## Locating a target minimum direct gap among crystals that contain sulfur

A crystal with a minimum direct gap of 2.2 eV, within 0.1 eV, was searched for among 10 crystals that contain sulfur. To this end, the minimum direct gap was computed with VASP, using r2SCANh, for one candidate at a time. The atomic positions and cell parameters had been optimized with PBEsol before these calculations were performed.

The table below summarizes the mean atomic mass of the candidates, which was known prior to the search.

| candidate | structure | mean atomic mass (u) |
|---|---|---|
| Sc2Cu2SeS3 | C2 | 49.02 |
| MgCd2Se2S | Cmc2_1 | 73.19 |
| Mg5ZnS6 | Cmmm | 31.61 |
| Zn2Hg2SeS3 | P3m1 | 88.39 |
| ScAuTeS | Pmm2 | 100.40 |
| CdS | zinc blende | 72.23 |
| Ca2MgS3 | Immm | 33.44 |
| MgCdCu4Sn2S8 | P-42m | 55.30 |
| CaS | rock salt | 36.07 |
| KLiS | P6_3/mmc | 26.03 |

Earlier results for crystals that contain sulfur show that those with a higher mean atomic mass mostly have a smaller minimum direct gap. This trend was used to guide the choice of candidates.

1. For KLiS, the first candidate, the minimum direct gap was calculated as 4.1 eV.
2. A crystal with a higher mean atomic mass was required, since the result was too high. For MgCdCu4Sn2S8, with 55.30 u, the calculation yielded 1.1 eV.
3. Fitting a straight line to the last two results pointed to a mean atomic mass of about 44.57 u. Next was Sc2Cu2SeS3, with 49.02 u, the nearest available. Result: 2.2 eV.

Since this result lies within the tolerance, the search was concluded with this crystal.